Which biaxial strain in the (010) plane gives PbZrO3 (Amm2) the strain normal to the plane I want

At which biaxial strain in the (010) plane does the strain normal to the plane of PbZrO3 (Amm2) reach -0.602 %, within 0.100 %? I answered this with r2SCAN calculations in VASP. The only settings available for runs are -1.6, -0.8, +0.8 and +1.6 %.

Starting at -0.8 %, I get 0.617 %. The result so far is too high. Since a crystal that is stretched in a plane usually gets thinner across it, I moved to +1.6 %, which gives -1.199 %.

The linear estimate from the last two points is about +0.81 %. I ran the closest available setting, +0.8 %, and got -0.605 %. This lies within the tolerance, which ends the search after three runs.